**Screening crystals of space group Fdd2 for a target maximum zone-centre phonon frequency without LO shift**

The task in this entry is to find, among 11 crystals of space group Fdd2, one whose maximum zone-centre phonon frequency without LO shift is 361.6 cm⁻¹ within 5.0 cm⁻¹. Each candidate is calculated separately with PET-OMat-S in UPET. Earlier calculations give the following values of volume per atom for the candidates.

| candidate | volume per atom (Å³) |
|---|---|
| Eu2AlPd2 | 23.3 |
| Ca2AlPd2 | 22.4 |
| Nb3AsP2 | 16.7 |
| TiAlAs | 16.0 |
| Sr3As2 | 37.5 |
| FeCoSb4 | 20.4 |
| CrCoSb4 | 21.6 |
| MoSiGe | 14.5 |
| CoCuSb4 | 22.1 |
| TiGaSb | 18.8 |
| WSiGe | 14.5 |

Earlier results for crystals of space group Fdd2 show that those with a larger volume per atom mostly have a lower maximum zone-centre phonon frequency without LO shift, and I use this to guide the choice.

TiGaSb comes first and gives 255.9 cm⁻¹. To bring the value up I take MoSiGe, whose volume per atom of 14.5 Å³ is smaller. It yields 363.6 cm⁻¹. The search is complete after two runs, since this is the crystal sought.